At which biaxial strain in the (001) plane does the mean nearest-neighbour distance of In8CuAg3 (C222) reach 2.89 Å, within 0.01 Å? Calculations with PBE in CP2K 2026.2 answer this. The available settings are limited to -4.5, -3, -1.5 and 0 %.

The search begins at 0 %, which gives 2.91 Å. So far the value is too high. It is known that stretching a crystal usually moves its atoms apart. This points to -1.5 % as the next setting. The result is 2.88 Å. This meets the target of 2.89 Å. The search took two runs.